I want to find the biaxial strain in the (001) plane at which SrSi2 (I4_1/amd) has a volume per atom of 22.71 Å³, within 0.04 Å³. For this, I run PBEsol calculations in SIESTA 5.4.2. I can run the calculations only at the following settings: -0.75, 0, +0.75 and +1.5 %.

Run 1 is at 0 %. It gives 22.16 Å³.

The result so far is too low. Since stretching a crystal usually gives it more volume, I move to +1.5 %, which gives 22.71 Å³.

This is close enough to 22.71 Å³, so no further run is needed.